Matching a set electron affinity among films that contain oxygen

Using HSE03 in the unnamed plane-wave code, candidates from 12 films that contain oxygen are calculated in turn to find an electron affinity of 3.4 eV, within 0.1 eV. These calculations use structures previously relaxed with PBEsol.

Each candidate and its band gap, computed earlier:

```json
[
  {"candidate": "Ta2O5(010)", "crystal structure": "Cmmm", "film": "6.5 Å", "band gap (eV)": 3.2},
  {"candidate": "ZrTiO4(100)", "crystal structure": "Pmn2_1", "film": "3.9 Å", "band gap (eV)": 5.7},
  {"candidate": "KLaTi2O6(100)", "crystal structure": "I-42m", "film": "10.9 Å", "band gap (eV)": 3.7},
  {"candidate": "HfO2(100)", "crystal structure": "P4_2/nmc", "film": "7.1 Å", "band gap (eV)": 5.1},
  {"candidate": "TaAlO4(001)", "crystal structure": "C2/m", "film": "18.4 Å", "band gap (eV)": 5.2},
  {"candidate": "Zn2CuGeO4(110)", "crystal structure": "–", "film": "8 Å, Ge at the surface", "band gap (eV)": 2.3},
  {"candidate": "TiO2(110)", "crystal structure": "–", "film": "10 Å, O at the surface", "band gap (eV)": 2.6},
  {"candidate": "SnO2(010)", "crystal structure": "Pbca", "film": "9.7 Å", "band gap (eV)": 3.0},
  {"candidate": "Y2Si2O7(110)", "crystal structure": "C2/m", "film": "5.4 Å", "band gap (eV)": 5.0},
  {"candidate": "MgCdO2(10-10)", "crystal structure": "R-3m", "film": "3.6 Å", "band gap (eV)": 1.4},
  {"candidate": "SiGeO4(010)", "crystal structure": "Cmmm", "film": "12.2 Å", "band gap (eV)": 3.9},
  {"candidate": "ScZnGaO4(11-20)", "crystal structure": "R3m", "film": "4.9 Å", "band gap (eV)": 3.8}
]
```

Earlier results for films that contain oxygen show that those with a larger band gap mostly have a smaller electron affinity. This guides the choice.

A first calculation for HfO2(100) gives 1.5 eV. To raise the result, the next crystal has a smaller band gap: Ta2O5(010), at 3.2 eV. Its calculation gives 3.3 eV. That matches the target of 3.4 eV within the tolerance. Search done after two runs.